Finding the pressure that gives ZrMoCN (R3m) a target volume per atom

Goal: a volume per atom of 10.97 Å³ (tolerance 0.02 Å³) for ZrMoCN (R3m), by adjusting the pressure. Method: PBEsol in VASP. In this setup, runs are possible only at 0, 3, 6 and 12 GPa.

Starting point: 0 GPa, result 11.07 Å³.

The value so far is too high. Since pressure lowers the volume per atom, I moved to 3 GPa, which gave 10.96 Å³.

The result lies within the tolerance of the target, so no further runs are needed.